Target: a volume per atom of 16.26 Å³ for FeGe (rock salt), within 0.08 Å³. The pressure is varied. Runs use r2SCAN in the unnamed code. Runs are available only at -2, -1, 0, 1.8, 4.2, 9, 30, 45 and 60 GPa.

Run 1 at 0 GPa gives 15.83 Å³. So far the value is too low. The search moves to -1 GPa because pressure lowers the volume per atom. Result: 16.01 Å³.

A straight line through the last two runs reaches the target at about -2.4 GPa. The nearest setting available is -2 GPa. It gives 16.21 Å³. This meets the target of 16.26 Å³. No further runs.